One candidate at a time, PBE+U calculations in VASP give the formation energy of 14 crystals that contain cadmium, with the aim of reaching -0.454 eV/atom within 0.070 eV/atom.

The mean atomic mass of each candidate is already known and is listed below.

```
candidate           mean atomic mass (u)
Cd3FeCoO6 (R-3c)                      50
CdFeTe3O8 (C2)                        52
Cd2Fe2O5 (Cc)                         46
MgCrCdO4 (Imma)                       36
Ti2CdFeO6 (Pmc2_1)                    36
Ca3CrCdO6 (R-3c)                      35
Li3VCd2O6 (C2/m)                      33
KCdFeF6 (Imma)                        36
Eu2CdP2 (Cmc2_1)                      96
Cd3Ni3B4O12 (R3)                      34
TiMnCdO4 (Imma)                       40
Mn3CdRu4O12 (Im-3)                    44
K2GdCdSb2 (Pmc2_1)                    99
NaVCdO4 (Cmcm)                        36
```

For crystals that contain cadmium, earlier results indicate that the mean atomic mass and the formation energy tend to rise together: a higher mean atomic mass mostly means a higher formation energy. The choice of candidates follows this. For the first candidate, Mn3CdRu4O12, the calculated formation energy is -1.549 eV/atom. This is below the target, and Eu2CdP2 is chosen next for its higher mean atomic mass of 96 u. It yields -0.934 eV/atom. This is too low, so a crystal with a higher mean atomic mass is next: K2GdCdSb2, whose mean atomic mass is 99 u. It gives -0.492 eV/atom. The crystal therefore meets the condition, and no further candidates need to be checked.